Using VASP with PBEsol, we calculate the mean nearest-neighbour distance of 16 crystals of space group R-3m that contain iridium one at a time, until one reaches 2.56 Å within 0.01 Å. For guidance, the known mean atomic mass of every candidate is listed here.

```
candidate   mean atomic mass (u)
Co3Ir2                    112.25
NiIr                      125.46
AgIr                      150.05
NiIrSi4                    60.54
CeIr3                     179.19
Ti4FeCuIr2                 86.91
IrPb                      199.71
CoNi2IrSi8                 49.43
GdIr3                     183.48
NiIrW4                    164.38
PdIr                      149.32
Ni2Cu2Ir                   87.34
Be2AlGaIr4                110.45
CuIr                      127.88
Co3IrW2                   122.78
IrMo                      144.09
```

For crystals of space group R-3m that contain iridium, earlier results mostly pair a higher mean atomic mass with a larger mean nearest-neighbour distance. Candidates are picked with this in mind.

We start with PdIr, which gives 2.69 Å.

With the result too high, we turn to Be2AlGaIr4, which has a lower mean atomic mass (110.45 u). Result: 2.49 Å.

A linear estimate based on the last two results gives a mean atomic mass of about 124.05 u. Of the remaining crystals, Co3IrW2 is closest at 122.78 u, and its result is 2.48 Å.

This run on Co3IrW2 went the wrong way, showing that mean atomic mass is not the only factor. We continue the search. Since the result falls short, the next pick has a higher mean atomic mass: IrMo at 144.09 u, yielding 2.73 Å.

The linear estimate from the last two results is a mean atomic mass of about 129.60 u. CuIr, with 127.88 u, is nearest among those left and gives 2.61 Å.

A straight line through the last two results puts the target at a mean atomic mass of about 121.13 u. Of the candidates left, NiIr comes nearest with 125.46 u, and it gives 2.56 Å.

This crystal is the one sought, so the search ends after six runs.